The biaxial strain in the (010) plane is sought at which B5P3N2 (Imm2) has a mean nearest-neighbour distance of 1.730 Å (tolerance 0.001 Å). Runs are done with PBE in GPAW 26.7.0. No settings other than 0, +1, +2 and +3 % can be run.

Run 1 at 0 %: 1.720 Å. Status: the value is too low. It is known that stretching a crystal usually moves its atoms apart. Setting +2 % lies on the side this indicates, and its result is 1.739 Å. Fitting a straight line to the last two results puts the target near +1.1 %. A run at +1 %, the nearest available setting, yields 1.730 Å. This is within tolerance of the target, and the search ends.